Our aim was to tune the strain along [100] under uniaxial stress until the volume per atom of Sc2TiSiO7 (Cm) came within 0.01 Å³ of 12.45 Å³. All runs were done in LAMMPS 22 Jul 2025 with rigid-ion Morse. The runs were limited to -0.5, 0, +0.5 and +1 %, so no other settings were available to us.

We started at +1 % and got 12.55 Å³. Since stretching a crystal usually gives it more volume and our value was too high, it made sense to try 0 % next. That run gave 12.48 Å³. From a straight line through the last two runs we expect the target at about -0.43 %. The nearest setting is -0.5 %, giving 12.45 Å³. This is close enough to 12.45 Å³, and we are done after three runs.

All of the runs described so far are summarised in the table below, in the order in which they were made.

| strain (%) | volume per atom (Å³) |
|---|---|
| 1 | 12.55 |
| 0 | 12.48 |
| -0.5 | 12.45 |